At which pressure does the lattice parameter c of InGeBi3Te7 (P3m1) come to 23.46 Å, within 0.05 Å? Calculations with r2SCAN+rVV10 in the unnamed plane-wave code give the answer. Results can be looked up for the settings 0, 1, 2 and 3 GPa, but not for any intermediate setting.

The search begins with a run at 0 GPa. The result is 24.19 Å.

At this point the result is too high. It is known that pressure usually shortens the lattice parameters. The search therefore continues with 1 GPa, and the value becomes 23.78 Å.

The last two runs, joined by a straight line, point to about 1.8 GPa. The nearest available setting is 2 GPa. It gives 23.48 Å.

With this result the target of 23.46 Å is met, and the search ends.